**Finding a wanted effective hole mass among crystals of three elements**

Which of 14 crystals of three elements reaches an effective hole mass of 0.547 mₑ, within 0.040 mₑ? r2SCAN calculations in GPAW test one candidate at a time.

From earlier calculations, the candidates have the following minimum direct gaps:

| candidate | structure | minimum direct gap (eV) |
|---|---|---|
| GaAlSb2 | R3m | 0.7 |
| Rb3SiH7 | P4/mbm | 3.6 |
| ZrSnO3 | P4mm | 2.4 |
| ZnCdSe2 | P-4m2 | 1.3 |
| HfPbN2 | P4/nmm | 1.0 |
| KZn4As3 | P4/mmm | 0.4 |
| Cd2TeSe | Cm | 0.9 |
| SrMgSe2 | P4/mmm | 1.6 |
| SiGeO4 | P2_1/c | 3.9 |
| Al3As2P | P3m1 | 2.7 |
| Ta3NbN4 | C2 | 0.9 |
| Al2SbAs | P-4m2 | 1.1 |
| GaB5As6 | Pmm2 | 0.7 |
| AlGa4As5 | Cm | 1.3 |

For crystals of three elements, earlier results suggest that the effective hole mass is mostly larger where the minimum direct gap is larger, so the choice follows the minimum direct gap.

The first candidate, Al2SbAs, gives 0.224 mₑ. To go up, the next choice is ZrSnO3, whose minimum direct gap of 2.4 eV is larger. It gives 0.539 mₑ. This crystal fits the target, so the search stops here.